Problem: determine the biaxial strain in the (110) plane that gives Ta4Co2WMo (P4/mmm) a volume per atom of 15.99 Å³ ± 0.01 Å³. Method: CHGNet 0.3.0, as run in the chgnet package. The setting can take only the values 0, +0.75, +1.5 and +2.25 %, and each run uses one of these.

The first run, at 0 %, gives 15.95 Å³. Result so far: too low. Physical basis for the next step: stretching a crystal usually gives it more volume. Next setting: +0.75 %, giving 15.99 Å³. This meets the target of 15.99 Å³ within the tolerance. The search is complete.